Using PBE in GPAW, we went through 8 sheets that contain cadmium one candidate at a time, looking for one with an effective electron mass of 0.152 mₑ, within 0.020 mₑ.

We start from the minimum direct gap values of the candidates, which earlier calculations have already provided.

| candidate | minimum direct gap (eV) |
|---|---|
| AlInCdS4 | 0.941 |
| ZnCdF4 | 3.936 |
| MgCdBr4 | 3.437 |
| Cd2PI | 0.583 |
| CdSnBr6 | 2.043 |
| ZnCdBr4 | 3.294 |
| AlInCdSe4 | 0.430 |
| CdF2 | 3.834 |

In earlier results for sheets that contain cadmium, candidates with a larger minimum direct gap mostly also had a larger effective electron mass, so we let the minimum direct gap steer the search.

We begin with ZnCdF4, whose effective electron mass comes out at 0.562 mₑ. To bring the result down, we pick a crystal with a smaller minimum direct gap, namely CdSnBr6 (2.043 eV), and obtain 1.464 mₑ. CdSnBr6 does not follow the rule of thumb: its result lies further from the target, so the minimum direct gap is not the whole story. The search continues. Since the value is too high, the next candidate should have a smaller minimum direct gap. We chose AlInCdSe4, with 0.430 eV, and found 0.149 mₑ. This is close enough to 0.152 mₑ to satisfy the tolerance, and we take this crystal as the result.